We look for the thickness of a film with (11-20) faces at which Mg2Hg2SeS3 (R3m) has a minimum direct gap of 1.771 eV. A difference of 0.060 eV is allowed. The runs use r2SCAN in VASP. Only a fixed set of settings can be used. These are 4.2, 6.3, 8.4 and 10.5 Å.

We begin with 8.4 Å and obtain 2.013 eV. The value is too high. We do not yet know the direction, so a second run is made at 6.3 Å. The result is 2.076 eV. The result moved further from the target. A run on the other side, at 10.5 Å, gives 1.737 eV. This meets the target. The search is over after three runs.